The target is a lattice parameter b of 3.46 Å for NiPdPt2Si4 (Pm), within 0.01 Å. I varied the pressure and calculated each setting with PBEsol in GPAW. The settings available to me are 0, 2, 4 and 8 GPa, and nothing in between.

The first run, at 0 GPa, gives 3.51 Å. The current value is too high. The relevant fact here is that pressure usually shortens the lattice parameters. Following it, the next setting is 4 GPa. That run gives 3.49 Å. A linear estimate through the last two runs points to about 10.0 GPa. 8 GPa is the nearest setting available, and it gives 3.46 Å. That is within the tolerance, so the search stops here.